Of 12 crystals of space group I-4 that contain phosphorus, the aim was to identify one with a formation energy of -0.2664 eV/atom, to within 0.0300 eV/atom. The formation energy was obtained with LDA in CP2K, candidate by candidate. Each candidate's mean atomic mass was available in advance and is shown in the table below.

| candidate | mean atomic mass (u) |
|---|---|
| MgCdGe2P4 | 51 |
| Ga4SbAsP2 | 67 |
| BPO4 | 18 |
| Zn2GaPN4 | 36 |
| MgCdSn2P4 | 62 |
| MgZnSiGeP4 | 39 |
| Ga4Sb2PN | 71 |
| Zn2SiGeP4 | 44 |
| MgCdSi2P4 | 40 |
| MgSi2GeP4 | 35 |
| MgCdPb2P4 | 84 |
| In4Sb2AsP | 101 |

The choice was guided by earlier results for crystals of space group I-4 that contain phosphorus, in which a higher mean atomic mass mostly went with a higher formation energy.

For the first candidate, MgCdSi2P4, the calculation gave a formation energy of -0.3063 eV/atom. The result was too low. A candidate with a higher mean atomic mass was therefore chosen, Zn2SiGeP4 at 44 u, and it gave -0.2823 eV/atom. This crystal therefore matched the target of -0.2664 eV/atom, and the search was complete after two runs.